### The share of In replaced by Ga required for a target lattice parameter a in AlIn2Sb2As (F222)

We sought the share of In replaced by Ga at which the lattice parameter a of AlIn2Sb2As (F222) reaches 3.0691 Å within 0.0030 Å, using PBEsol calculations in VASP 6.6.1. Calculations are available only at the following settings: 0, 25, 50, 75 and 100 %.

At 0 %, the calculation gives 3.1174 Å. A value above the target at the limiting setting restricted the search to the settings on the opposite side. Accordingly, 50 % was chosen for the second run, and it gave 3.0928 Å.

The straight line through the last two points meets the target at roughly 98 %. We therefore ran 100 %, the nearest available setting, and obtained 3.0490 Å. From a linear estimate based on the last two runs, the target should be reached near 77 %. The run at 75 %, the nearest available setting, gives 3.0707 Å. The result is within the tolerance, so no further runs were required.